# Locating a target Debye temperature among crystals that contain sulfur

This search covers 9 crystals that contain sulfur, and the aim is a Debye temperature of 487.3 K within 5.0 K. Candidates are calculated one by one with MACE-MPA-0 in MACE.

For each candidate, the volume per atom is already known from earlier calculations:

| candidate | structure | volume per atom (Å³) |
|---|---|---|
| ZrSn3S8 | R-3m | 24.154 |
| ZnAg2SnS4 | Ama2 | 23.648 |
| Zn3Be2Se4S | R3m | 20.618 |
| Fe2SbAsS2 | Pc | 15.479 |
| Zn7Se3S4 | R3m | 21.691 |
| MgZn3Se2S2 | Cmm2 | 22.718 |
| InCu3S3 | R-3 | 18.135 |
| Sn4Pb2Se5S | Cm | 28.093 |
| AlAgSeS | R3m | 24.190 |

Earlier results for crystals that contain sulfur show that those with a larger volume per atom mostly have a lower Debye temperature, and this guides the choice.

Starting with ZnAg2SnS4, the calculation gives 206.3 K. The value lies below the target, so the search turns to a smaller volume per atom and takes Fe2SbAsS2, at 15.479 Å³. This gives 484.3 K. Here the search stops, since this crystal meets the target within the tolerance.